The aim of this search is to identify, among 12 crystals of space group C2/c, one whose minimum direct gap equals 3.704 eV to within 0.100 eV. Each candidate was calculated individually with VASP 6.6.1 at the PBEsol level. The following table lists, for each candidate, the formation energy established in earlier calculations.

| candidate | formation energy (eV/atom) |
|---|---|
| ZnSi2SnO6 | -2.235 |
| CaC2 | 0.062 |
| CaGe2O5 | -2.207 |
| YGa2N3 | -0.676 |
| ScCuW2O8 | -2.294 |
| CaSi2O5 | -3.006 |
| Al2O3 | -2.996 |
| TaAlO4 | -2.989 |
| Ce3ZrO8 | -3.523 |
| Pb2TeO5 | -1.226 |
| LiVO3 | -2.406 |
| KNaTiO3 | -2.524 |

Among crystals of space group C2/c, a higher formation energy has in earlier results mostly gone with a smaller minimum direct gap. The selection of candidates was guided accordingly. We began with YGa2N3, obtaining a minimum direct gap of 1.700 eV. Since the result is too low, a candidate with a lower formation energy was selected, namely KNaTiO3 (-2.524 eV/atom), which gives 3.684 eV. This is the crystal sought, identified after two runs.